At which biaxial strain in the (0001) plane does the mean nearest-neighbour distance of Mg4Te3Se (P3m1) come to 2.721 Å, within 0.001 Å? This is answered by PBE calculations carried out in GPAW. Calculations can be carried out only at -1, -0.5, 0, +0.5 and +1 %.

The calculation at 0 % yields 2.725 Å. It is known that stretching a crystal usually moves its atoms apart. With the current value too high, −0.5 % was therefore chosen next, and 2.721 Å was obtained. This result lies within the tolerance of the target value, so no further runs were made.